### Screening films that contain oxygen for a target electron affinity

The search looks among 10 films that contain oxygen for one with an electron affinity of 2.015 eV, to within 0.100 eV. Candidates are calculated one after the other with PBE in Quantum ESPRESSO. Earlier calculations give the mean nearest-neighbour distance of each candidate, as listed below.

| candidate | crystal structure | film | mean nearest-neighbour distance (Å) |
|---|---|---|---|
| TiO2(001) | rutile | 7.4 Å | 1.879 |
| Ba2ZnMoO6(110) | Fm-3m | 5.8 Å | 2.069 |
| TaNbO5(100) | Pmn2_1 | 9.6 Å | 1.881 |
| TiSiO4(100) | Pmn2_1 | 8.5 Å | 1.738 |
| ZrHfO4(100) | I-4m2 | 8.0 Å | 2.005 |
| ZrO2(100) | P4_2/nmc | 3.6 Å | 1.994 |
| NbVO5(010) | Cm | 5.6 Å | 1.733 |
| Y2ScNbO7(010) | Cm | 14.4 Å | 1.965 |
| SiO2(001) | – | 9 Å, O at the surface | 1.596 |
| LaYO3(11-20) | P3m1 | 3.8 Å | 2.177 |

Among films that contain oxygen, a larger mean nearest-neighbour distance has mostly gone with a smaller electron affinity in earlier results, and the search uses this as a guide.

The search starts with TiSiO4(100), whose electron affinity comes out as 4.021 eV.

The result is above the target. The next candidate, Ba2ZnMoO6(110), has a larger mean nearest-neighbour distance of 2.069 Å and gives 3.164 eV.

To bring the value down, a crystal with a larger mean nearest-neighbour distance is chosen: LaYO3(11-20), at 2.177 Å. It gives 1.553 eV.

The search ended without a match. Judging by the results so far and the rule that guided the search, the wanted crystal should have a mean nearest-neighbour distance between 2.069 Å and 2.177 Å, but none of the untried candidates falls in that range. The closest result was that of LaYO3(11-20), at 1.553 eV.